Which of 11 crystals that contain indium has a mean nearest-neighbour distance of 2.1214 Å, within 0.0300 Å? The mean nearest-neighbour distance is calculated for one candidate at a time with PW91 in VASP. The following table gives the mean atomic mass of every candidate, which is known in advance.

\begin{tabular}{lrr}
\hline
candidate & structure & mean atomic mass (u) \\
\hline
ScInN2 & P4/mmm & 47 \\
Sc2Al2InN5 & C2/m & 33 \\
InNiSi & I4mm & 67 \\
Hf2InC & P6\_3/mmc & 121 \\
In2CdO4 & spinel & 58 \\
GaInN2 & P-4m2 & 53 \\
InN & rock salt & 64 \\
InN & wurtzite & 64 \\
In2Ag3Sn2 & C2/m & 113 \\
InAs & wurtzite & 95 \\
InSb & wurtzite & 118 \\
\hline
\end{tabular}

For crystals that contain indium, earlier results indicate that the mean nearest-neighbour distance is mostly larger where the mean atomic mass is higher. The search uses this to decide which candidate to try.

1. Starting with InNiSi, the calculated mean nearest-neighbour distance is 2.5672 Å.
2. To bring the value down, the next candidate should have a lower mean atomic mass. The choice is Sc2Al2InN5, at 33 u, which gives 2.1259 Å.

This crystal is the one that was looked for, so the search ends here.